We want a crystal with a median optical transition energy of 5.64 eV, within 0.10 eV, from a list of 14 crystals that contain oxygen. Method: r2SCAN+rVV10, program: VASP 6.6.1, one candidate per run.

The table below gives the band gap of each candidate, taken from earlier calculations.

```
candidate   structure  band gap (eV)
Sn2O3             R-3            2.6
GeSnO3            R-3            3.0
LaFeO3           P4mm            1.6
In2Ge2O5        P-3m1            0.5
Mn3TeO6           R-3            0.6
GeSn3O6            R3            2.9
PdGeO3           C2/m            0.8
Ge3SnO6            R3            3.2
Mg2ZnGe3O6         Pm            1.4
Mn3MoO6           R-3            0.3
Mn3WO6            R-3            1.0
Mg2ZnSn3O6         Pm            1.3
BiFeO3           P4mm            1.6
SiPb5O8           P-1            2.6
```

Earlier results for crystals that contain oxygen show that those with a larger band gap mostly have a higher median optical transition energy, which helps pick the next candidate.

Run 1 is In2Ge2O5, and the median optical transition energy comes out as 4.55 eV. Too low, so we chose Mn3WO6, with a larger band gap of 1.0 eV. It gives 4.74 eV. That falls short. Trying a larger band gap with LaFeO3 (1.6 eV) gives 5.62 eV. So this crystal is the one the search was after. Done after three runs.